At which biaxial strain in the (11-20) plane does the volume per atom of ZrCo2Si6 (P-3m1) reach 14.502 Å³, within 0.030 Å³? We answer this with calculations using PET-OMAD-S in UPET 0.3.1. We can only run the calculations at the following settings: -2, -1, 0, +1 and +2 %. Values in between are not available.

For a start, we try −2 %, which gives 14.015 Å³. Our result is too low, so we need to move the setting. We know that stretching a crystal usually gives it more volume. That points us to −1 %, which gives 14.180 Å³. A linear estimate based on the last two runs points to about +1.0 %. At +1 %, the nearest available setting, the result is 14.498 Å³. Good, that lies within the tolerance of the target value. The search ends here.